The question addressed here is the biaxial strain in the (001) plane needed for the volume per atom of Cs2HgF4 (I4/mmm) to reach 21.321 Å³ within 0.070 Å³. It is answered by LDA calculations run in the unnamed code. Calculations are available only at -3, -1.5, 0, +1.5 and +3 %.

At 0 %, the starting point, the value is 20.628 Å³. It is known that stretching a crystal usually gives it more volume. Given a result that is too low, the search continued with +1.5 %, which gave 20.985 Å³.

From a linear estimate through the last two points, the target lies at about +2.9 %. The next run therefore uses +3 % and gives 21.366 Å³. The result is close enough to 21.321 Å³ to lie within the tolerance, so the search stops here.

Every run mentioned above appears in the following table, ordered as the runs were carried out.

| strain (%) | volume per atom (Å³) |
|---|---|
| 0 | 20.628 |
| 1.5 | 20.985 |
| 3 | 21.366 |